The aim was to find the pressure at which the lattice parameter a of ZrO2 (P4_2/nmc) came to 3.5605 Å, within 0.0010 Å. The runs used PBEsol in CP2K. Only a fixed set of settings was available for the simulations: 0, 2, 4 and 6 GPa.

Starting at 0 GPa, the calculation returned 3.5890 Å.

With the current value too high, the search drew on a basic fact: pressure usually shortens the lattice parameters. Following it, the next run was made at 2 GPa and gave 3.5786 Å.

Drawing a straight line through the two latest results suggested about 5.5 GPa. The nearest setting, 6 GPa, gave 3.5609 Å.

The value was within the tolerance of the target, which ended the search after three runs.